Selecting from films that contain indium by ionisation energy

This brief records a search among 12 films that contain indium for an ionisation energy of 5.423 eV (tolerance 0.030 eV). Each candidate is calculated in turn with GPAW at the WC level. The crystal structures had been relaxed beforehand with r2SCAN. Previous calculations give the following band gaps for the candidates.

| candidate | crystal structure | film | band gap (eV) |
|---|---|---|---|
| GaIn2SbAs2(010) | Imm2 | 19.3 Å | 0.288 |
| GaIn2P3(010) | Imm2 | 12.1 Å | 1.103 |
| GaInP2(11-20) | P3m1 | 10.0 Å | 1.383 |
| Ga2InP3(110) | Cmc2_1 | 7.7 Å | 1.789 |
| AlInAsP(100) | Pmn2_1 | 6.1 Å | 0.709 |
| Ga3In2Sb5(100) | Imm2 | 6.7 Å | 0.240 |
| Al3InN4(010) | Cm | 8.0 Å | 1.577 |
| InAlSb2(11-20) | P3m1 | 4.5 Å | 1.473 |
| In3AsP2(11-20) | P3m1 | 8.4 Å | 1.089 |
| Ga2In3As5(100) | Imm2 | 6.3 Å | 0.499 |
| Al4InSb4P(100) | I-4 | 9.6 Å | 0.520 |
| InAs(001) | Pa-3 | 11.1 Å | 0.418 |

For films that contain indium, previous results indicate that the ionisation energy is mostly higher where the band gap is larger. The choice of candidates is guided accordingly.

The first candidate is Ga2In3As5(100), with an ionisation energy of 4.969 eV. Since the value falls short of the target, the next candidate has a larger band gap. This is GaIn2P3(010) (1.103 eV), which yields 5.026 eV. The last value being too low, Al3InN4(010) follows, with a larger band gap of 1.577 eV. It returns 5.413 eV. This crystal therefore meets the requirement, and the search concludes after three runs.